**Finding the biaxial strain in the (0001) plane that gives InCuO2 (R-3m) a chosen maximum zone-centre phonon frequency without LO shift**

We look for the biaxial strain in the (0001) plane that gives InCuO2 (R-3m) a maximum zone-centre phonon frequency without LO shift of 635.92 cm⁻¹, within 0.40 cm⁻¹, using PET-OMat-S calculations in UPET. The available runs cover -3, -2, -1 and 0 % and nothing in between.

We start at −1 % and obtain 630.39 cm⁻¹. The value is below the target. One point gives no direction, so we try −3 % next and get 635.91 cm⁻¹. With the target reached within the tolerance, no further runs are needed. In total the search took two runs.